This search looks for a crystal with a longitudinal speed of sound of 5.238 km/s, within 0.090 km/s, among 12 crystals of space group Imma. Each candidate is calculated separately with MACE-MPA-0 as implemented in MACE.

For each candidate, the mean nearest-neighbour distance from earlier calculations is given in the following table.

| candidate | mean nearest-neighbour distance (Å) |
|---|---|
| Y2BiSbO7 | 2.13 |
| ScHfAlGa | 2.95 |
| Sr2ZrHfP4 | 2.75 |
| ZrVMn | 2.60 |
| HfVMn | 2.62 |
| BaLiCuO2 | 2.01 |
| TiVMn | 2.55 |
| AlInO3 | 1.96 |
| MnFeNi5Pt | 2.51 |
| ScInCdO4 | 2.17 |
| TiAlCu | 2.61 |
| MgAlInO4 | 2.00 |

Within crystals of space group Imma, earlier results associate a larger mean nearest-neighbour distance mostly with a lower longitudinal speed of sound, which guides the choice.

1. The first candidate is TiVMn, with a calculated longitudinal speed of sound of 6.626 km/s.
2. This is above the target, so a crystal with a larger mean nearest-neighbour distance is taken next: ScHfAlGa, with a mean nearest-neighbour distance of 2.95 Å. It gives 4.865 km/s.
3. As the result lies below the target, Sr2ZrHfP4 is chosen next for its smaller mean nearest-neighbour distance of 2.75 Å. It yields 5.286 km/s.

This meets the target within the tolerance, and the crystal sought is thus identified.